## Identifying, among crystals that contain zirconium, a crystal with a specified Fermi velocity

The search covers 11 crystals that contain zirconium, of which one with a Fermi velocity of 2.3 ×10⁵ m/s, to within 0.2 ×10⁵ m/s, is required. Each candidate is calculated individually with LDA in GPAW 26.7.0. Prior to these calculations, all structures were relaxed with r2SCAN.

The following table lists the candidates together with their known mean atomic mass.

```
candidate	mean atomic mass (u)
ZrMoSiC (R3m)	57
ZrPbPI (R3m)	114
ZrWSiC (R3m)	79
ZrMoN2 (P4/mmm)	54
ZrTiCN (R3m)	41
ZrHfCN (R3m)	74
SrZrPI (R3m)	84
ZrC (rock salt)	52
ZrTiSiGe (Pmmm)	60
Zr2Cu (I4/mmm)	82
ZrTiCN (P4/mmm)	41
```

Earlier results for crystals that contain zirconium show that those with a higher mean atomic mass mostly have a lower Fermi velocity, and this guides the choice of candidates.

1. The first candidate is ZrMoSiC, for which the Fermi velocity comes out as 2.9 ×10⁵ m/s.
2. Since the value exceeds the target, the next candidate should have a higher mean atomic mass. The choice falls on ZrTiSiGe (60 u), which gives 3.6 ×10⁵ m/s.
3. For ZrTiSiGe, the value departs from the target rather than approaching it. This shows that the mean atomic mass is not all that matters, and further candidates are considered. Since the value exceeds the target, the next candidate should have a higher mean atomic mass. The choice falls on ZrHfCN (74 u), which gives 8.4 ×10⁵ m/s.
4. Against the expected tendency, ZrHfCN lies further from the target than before. The mean atomic mass evidently does not determine the outcome on its own, and the search proceeds. Since the value exceeds the target, the next candidate should have a higher mean atomic mass. The choice falls on ZrPbPI (114 u), which gives 2.3 ×10⁵ m/s.

This crystal is therefore the one sought, and the search ends.